**Crystals of three elements: screening for a target effective hole mass**

This report follows a search among 12 crystals of three elements. The target is an effective hole mass of 0.465 mₑ within 0.100 mₑ, and we calculate each candidate with PBEsol in VASP.

The following table collects the minimum direct gap of the candidates from earlier calculations.

| candidate | minimum direct gap (eV) |
|---|---|
| ZnPbS2 (Pmmn) | 1.064 |
| Ga4AsP3 (Cm) | 1.327 |
| Ba5SeS4 (C2/m) | 2.072 |
| NbInPt (half-Heusler) | 0.512 |
| MgNb2O6 (P2_1/c) | 3.284 |
| BaSr3O4 (Pm-3m) | 2.312 |
| SnSiO3 (R-3) | 3.027 |
| Sn2Sb2O7 (Fd-3m) | 2.232 |
| NbInO4 (C2/m) | 3.798 |
| Li3SbO4 (Pmn2_1) | 2.698 |
| ZnCdCl4 (I-4) | 3.502 |
| Al5As4P (I-4) | 1.772 |

Earlier results for crystals of three elements show that those with a larger minimum direct gap mostly have a larger effective hole mass, and this guides the choice.

The first candidate is MgNb2O6, and its effective hole mass comes out at 3.329 mₑ.

We are above the target and move to a smaller minimum direct gap: NbInPt, at 0.512 eV, yields 0.175 mₑ.

By linear estimate from the last two results, the target lies near a minimum direct gap of 0.767 eV. The closest remaining candidate, ZnPbS2 at 1.064 eV, gives 0.298 mₑ.

A linear estimate from the last two results suggests a minimum direct gap of roughly 1.813 eV. The closest remaining candidate is Al5As4P, with 1.772 eV, whose calculation yielded 0.257 mₑ.

The result for Al5As4P moves away from the target, against the rule of thumb, so minimum direct gap does not decide everything. We continue the search. To bring the value up, we take Ba5SeS4, a crystal with a larger minimum direct gap of 2.072 eV. The result is 0.552 mₑ.

The result identifies this crystal as the one sought, which completes the search.